Which of 11 crystals that contain cadmium has a band gap of 1.59 eV, within 0.10 eV? We calculate the band gap with r2SCAN in VASP, one candidate at a time. The crystal structures had been relaxed with PBEsol before these calculations.

Before starting, here is the mean atomic mass of every candidate:

| candidate | structure | mean atomic mass (u) |
|---|---|---|
| Cd2SnO4 | spinel | 58.22 |
| ScInCd3O6 | R3m | 53.91 |
| CdRh2Sn | Heusler | 109.23 |
| MgZnCd2Te4 | P-42m | 103.11 |
| Zn3CdSe4 | Pm | 78.05 |
| Cd2SeS | R3m | 83.96 |
| MgCd4Te5 | I-4m2 | 111.19 |
| MgZn2CdSe2S2 | Cm | 61.19 |
| V2ZnCdO7 | C2/m | 35.61 |
| ZrCdO3 | R3c | 50.33 |
| CdHg3 | I4/mmm | 178.54 |

Among crystals that contain cadmium, earlier results show the band gap mostly falling as the mean atomic mass rises: a higher mean atomic mass usually means a smaller band gap. This guides the search.

Starting with MgZnCd2Te4, we get a band gap of 1.78 eV. Too high. Next is MgCd4Te5, whose mean atomic mass is higher, at 111.19 u. Its result is 1.55 eV. That is close enough to the target of 1.59 eV, so the search ends with this crystal after two runs.